Target: a volume per atom of 17.89 Å³ for Mo2SeS3 (P3m1), within 0.01 Å³. The setting varied is strain along [11-20] under uniaxial stress, and the volume per atom is calculated with PBE+D3(BJ) using VASP. Only the following settings can be checked: -0.5, 0, +0.5 and +1 %.

First, at 0 %: 17.84 Å³.

The value so far is too low. Since stretching a crystal usually gives it more volume, the next run moves to +1 %, which gives 17.95 Å³.

On a linear estimate the target lies at about +0.45 %. Running at the nearest available setting, +0.5 %, yields 17.90 Å³.

That is within tolerance of the target, so the search stops here.